Which of 9 crystals of three elements has a density of 5.1 g/cm³, within 0.2 g/cm³? The density was calculated with PET-OMat-S in UPET, one candidate at a time.

We already know the mean atomic mass for all candidates, as shown below.

| candidate | mean atomic mass (u) |
|---|---|
| CsCuCl3 (cubic perovskite) | 60.6 |
| FeCo2Sn (Heusler) | 73.1 |
| MnGaNi2 (I4/mmm) | 60.5 |
| ZnCdSe2 (Pmc2_1) | 83.9 |
| Y4GaN5 (R3m) | 49.5 |
| PrRu3C2 (P6/mmm) | 78.0 |
| GaAgO2 (R-3m) | 52.4 |
| AlCoPt (P3m1) | 93.7 |
| ScTi3N4 (Pm-3m) | 30.6 |

Among crystals of three elements, a higher mean atomic mass has mostly gone with a higher density in earlier results, and the search uses this.

First in line is FeCo2Sn. Its density is 9.0 g/cm³. Since the value is too high, the next candidate should have a lower mean atomic mass. That is GaAgO2, at 52.4 u, and it yields 7.0 g/cm³. A linear estimate from the last two results points to a mean atomic mass near 32.7 u. The closest remaining candidate is ScTi3N4, at 30.6 u, which yields 5.1 g/cm³. That settles it: ScTi3N4 gives 5.1 g/cm³, close enough to 5.1 g/cm³, after three runs.